# Selection of a crystal with a required change in volume per atom from gold-doped crystals that contain silicon

Which of 14 gold-doped crystals that contain silicon has a change in volume per atom of 1.361 %, to within 0.100 %? Candidates are calculated one after another with PBEsol in VASP 6.6.1. The table below shows the distance to the site's neighbours of each candidate, as obtained in earlier calculations.

```
candidate   crystal structure                      defect  mean distance to neighbours (Å)
CoSi2                fluorite  Au-doped, cell of 24 atoms                             2.50
PdSi                     Pnma  Au-doped, cell of 32 atoms                             2.70
MgZnSiO4                 Imma  Au-doped, cell of 28 atoms                             2.23
Co2NiRuSi8             P4/mmm  Au-doped, cell of 24 atoms                             2.53
ZrCuSi2                P4/nmm  Au-doped, cell of 32 atoms                             2.57
Ti5Pd3Si8                  Pm  Au-doped, cell of 32 atoms                             2.65
Hf2PtIrSi2             Pmc2_1  Au-doped, cell of 24 atoms                             2.54
Mg2SiSnO6                  R3  Au-doped, cell of 40 atoms                             2.28
NiPtIr2Si4                 Pm  Au-doped, cell of 32 atoms                             2.63
Pt2Si                  I4/mmm  Au-doped, cell of 24 atoms                             2.72
ZrTi2PtSi4                 Pm  Au-doped, cell of 32 atoms                             2.69
CoPdSi4                P4/mmm  Au-doped, cell of 24 atoms                             2.54
Mn2SiS4                  Pnma  Au-doped, cell of 28 atoms                             2.66
SiC                    P6_3mc  Au-doped, cell of 32 atoms                             2.12
```

Earlier results for gold-doped crystals that contain silicon show that those with a larger distance to the site's neighbours mostly have a smaller change in volume per atom. This trend guides the choice of the next candidate.

Au-doped Ti5Pd3Si8 is taken as the starting candidate, and its change in volume per atom is found to be 0.945 %.

This lies below the target. With its smaller distance to the site's neighbours of 2.57 Å, Au-doped ZrCuSi2 is calculated next and gives 1.315 %.

With this result inside the tolerance, the crystal sought has been found after two runs.